Which of these 14 gold-doped crystals reaches a change in volume per atom of 1.45 % (within 0.20 %)? We check one candidate after another with PBEsol calculations in Quantum ESPRESSO.

We start from the distance to the site's neighbours of the candidates, which earlier calculations have already provided.

\begin{tabular}{lrrr}
\hline
candidate & crystal structure & defect & mean distance to neighbours (Å) \\
\hline
TaRuWMo & F-43m & Au-doped, cell of 32 atoms & 2.7789 \\
SrCu2As2 & I4/mmm & Au-doped, cell of 25 atoms & 2.6092 \\
FeCo & CsCl type & Au-doped, cell of 32 atoms & 2.5408 \\
Nb3Pt & Pm-3n & Au-doped, cell of 32 atoms & 2.8896 \\
La2PbS4 & I-42d & Au-doped, cell of 28 atoms & 2.9789 \\
PtIr & Pmmn & Au-doped, cell of 32 atoms & 2.7699 \\
Li2CuO2 & Immm & Au-doped, cell of 25 atoms & 2.0198 \\
LiHg & CsCl type & Au-doped, cell of 32 atoms & 2.7411 \\
WMo7 & Im-3m & Au-doped, cell of 32 atoms & 2.7794 \\
Hg2TeSe & P3m1 & Au-doped, cell of 36 atoms & 2.6134 \\
NbCo2 & cubic Laves & Au-doped, cell of 24 atoms & 2.4672 \\
Al4CuRh & I422 & Au-doped, cell of 24 atoms & 2.6241 \\
ScZnInO4 & R3m & Au-doped, cell of 28 atoms & 2.2155 \\
PtRhW6 & P4/mmm & Au-doped, cell of 32 atoms & 2.8074 \\
\hline
\end{tabular}

The choice is guided by a trend seen in earlier results for gold-doped crystals: the ones with a larger distance to the site's neighbours mostly have a smaller change in volume per atom. Our first calculation is for Au-doped Nb3Pt. The result is 0.37 %. That is too low, so we pick a crystal with a smaller distance to the site's neighbours next: Au-doped LiHg, whose distance to the site's neighbours is 2.7411 Å. It gives −1.27 %. For Au-doped LiHg, the value went the wrong way despite the rule of thumb. Clearly the distance to the site's neighbours does not tell the whole story, but we keep going. Since that falls short, we go for a smaller distance to the site's neighbours. Au-doped ScZnInO4, with a distance to the site's neighbours of 2.2155 Å, gives 2.02 %. To bring the value down, we choose a crystal with a larger distance to the site's neighbours, namely Au-doped NbCo2 (2.4672 Å). The result is 2.83 %. The result for Au-doped NbCo2 moved away from the target, against the rule of thumb, so the distance to the site's neighbours is not all that counts here. We carry on with the search. To bring the value down, we choose a crystal with a larger distance to the site's neighbours, namely Au-doped Al4CuRh (2.6241 Å). The result is 1.40 %. This is close enough to the target of 1.45 %, so the search ends with this crystal after five runs.